Using PBEsol in Quantum ESPRESSO 7.5, we look for the biaxial strain in the (001) plane that brings the strain normal to the plane of TaNbN2 (C2/m) to -1.7 %, allowing a tolerance of 0.2 %. It should be kept in mind that the calculations were restricted to -3, -1.5, +1.5 and +3 %.

At +1.5 %, the initial run returns -0.9 %.

The current value is too high, and the physics offers a clear guide here: a crystal that is stretched in a plane usually gets thinner across it. Following this, the search turns to +3 %, where the value is -1.8 %.

This meets the target of -1.7 % within the tolerance, which concludes the search after two runs.

An interpolation between the runs places the exact value of -1.7 % near +2.83 %.